Search among crystals of space group Pa-3 for a target volume per atom

This search runs through 15 crystals of space group Pa-3 one at a time, calculating the volume per atom with MACE-MPA-0 in MACE, until one gives 9.46 Å³ within 0.70 Å³. The candidates and their known mean atomic masses:

| candidate | mean atomic mass (u) |
|---|---|
| TaO2 | 71 |
| FeS2 | 40 |
| AlSb | 74 |
| GaSb2 | 104 |
| TiTe2 | 101 |
| PtSe2 | 118 |
| MgO2 | 19 |
| AlAs | 51 |
| FeSe2 | 71 |
| ZrS2O6 | 28 |
| RhTe2 | 119 |
| HfS2O6 | 38 |
| TiO2 | 27 |
| PtBi2 | 204 |
| PtS2 | 86 |

Earlier results for crystals of space group Pa-3 show that those with a higher mean atomic mass mostly have a larger volume per atom. This guides the choice of candidates. Run 1: GaSb2, with a volume per atom of 26.19 Å³. Too high. A crystal with a lower mean atomic mass is chosen, MgO2 (19 u), and gives 9.87 Å³. With this result inside the tolerance, the crystal is identified and the search is complete after two runs.